### Finding the pressure that gives ZrPbN2 (P3m1) a chosen minimum direct gap

For ZrPbN2 (P3m1), the minimum direct gap depends on pressure. Which value gives 0.50 eV, within 0.02 eV? LDA calculations in VASP 6.6.1 decide. Only a limited set of settings is available. It consists of 0, 1.5, 3, 4.5 and 6 GPa.

Run one is at 3 GPa. It yields 0.60 eV.

Too high, then. With one run, the direction is not yet clear. We try 0 GPa next and get 0.87 eV.

A straight line through the last two runs reaches the target near 4.1 GPa. The closest available setting is 4.5 GPa. It gives 0.51 eV.

Close enough. The target of 0.50 eV is reached, and the search ends after three runs.